We looked for the pressure that brings the lattice parameter c of KAlTeS (Pmm2) to 7.72 Å (tolerance 0.01 Å), calculating with PET-OMat-S in UPET. Calculations can only be run at the following settings: 0, 1.5, 3 and 4.5 GPa.

The run at 0 GPa comes out at 7.80 Å. The value so far is too high. Since pressure usually shortens the lattice parameters, the next run uses 3 GPa, which gives 7.66 Å. Linearly, the target should lie near 1.7 GPa. The closest setting available is 1.5 GPa, and it gives 7.72 Å. Close enough to 7.72 Å, so the search is complete.